The aim was to find the biaxial strain in the (001) plane for which the mean nearest-neighbour distance of TaO2F (P4_2/mmc) equals 1.9504 Å to within 0.0030 Å. To this end, PBE calculations were run with CP2K. No runs can be carried out except at -3, -1.5, 0, +1.5 and +3 %.

At −1.5 %, a value of 1.9369 Å was obtained in the first run.

So far the result is too low. It is known that stretching a crystal usually moves its atoms apart. Accordingly, 0 % is chosen as the next setting, and 1.9501 Å is obtained. This lies within the tolerance, and the search is ended.